## Ga2O3 (Cmcm): density against pressure

Which pressure brings the density of Ga2O3 (Cmcm) to 6.78 g/cm³? We accept results within 0.01 g/cm³. Each run is done with the unnamed code at the PBEsol level. Runs can be done at -2, -1, 0, 0.3, 0.7, 1.5, 3, 5, 7.5 and 10 GPa and nowhere else. Any answer has to come from one of these settings.

The search begins at 0.7 GPa, with a result of 6.76 g/cm³. The last result is too low. The relevant physics is that pressure raises the density. 5 GPa lies on the side this suggests. Its result is 6.90 g/cm³. A linear estimate from the last two points puts the target near 1.31 GPa. We run 1.5 GPa, the closest setting. It gives 6.79 g/cm³. That is close enough to 6.78 g/cm³. We stop after three runs.